# Strain along [001] under uniaxial stress and the volume per atom of Cs2SnPbBr6 (Fm-3m)

Problem: determine the strain along [001] under uniaxial stress that gives Cs2SnPbBr6 (Fm-3m) a volume per atom of 39.09 Å³ ± 0.04 Å³. Method: PBEsol, as run in GPAW. Runs can be carried out at -0.8, 0, +0.8 and +1.6 %, and at no other setting.

The search starts at 0 %. The result there is 39.32 Å³.

So far the value is too high. It is known that stretching a crystal usually gives it more volume. The search therefore moves to -0.8 %, with the result 39.09 Å³.

The result lies within the tolerance of the target value, and the search stops after two runs.